Which of 12 crystals that contain sulfur attains a maximum zone-centre phonon frequency without LO shift of 236.55 cm⁻¹, within a tolerance of 10.00 cm⁻¹? Candidates are calculated in turn, at the rev-vdW-DF2 level in VASP 6.6.1. For each candidate, the mean atomic mass is available beforehand, as shown below.

| candidate | mean atomic mass (u) |
|---|---|
| InS (P6_3/mmc) | 73.4 |
| Ge2SeS (P4/mmm) | 64.1 |
| CrMoS4 (P-6m2) | 46.0 |
| HfPtSe2S2 (P3m1) | 99.3 |
| GeS (Pnma) | 52.3 |
| Pb4TeSeS2 (Pmm2) | 137.4 |
| AlGePS (P3m1) | 40.7 |
| Sn2H2S (C2/m) | 54.3 |
| Hf2Si2SeS (P4mm) | 87.4 |
| MoS2 (R3m) | 53.4 |
| PdSeS (P2_1/c) | 72.5 |
| WMoTe3S (P3m1) | 115.8 |

In earlier results for crystals that contain sulfur, the mean atomic masses and maximum zone-centre phonon frequencies without LO shift have mostly moved in opposite directions, a higher mean atomic mass usually meaning a lower maximum zone-centre phonon frequency without LO shift. The selection follows this pattern.

1. We begin with HfPtSe2S2, which gives 312.83 cm⁻¹.
2. The next candidate, WMoTe3S, has a higher mean atomic mass, namely 115.8 u, since the last result was too high. Its value is 390.24 cm⁻¹.
3. That WMoTe3S moves the result away from the target indicates that the mean atomic mass is only a partial guide. The search is continued. To lower the result, a candidate with a higher mean atomic mass is needed, and Pb4TeSeS2 (137.4 u) is calculated next, giving 231.04 cm⁻¹.

The target of 236.55 cm⁻¹ is matched to within the tolerance, and the search among the crystals stops here.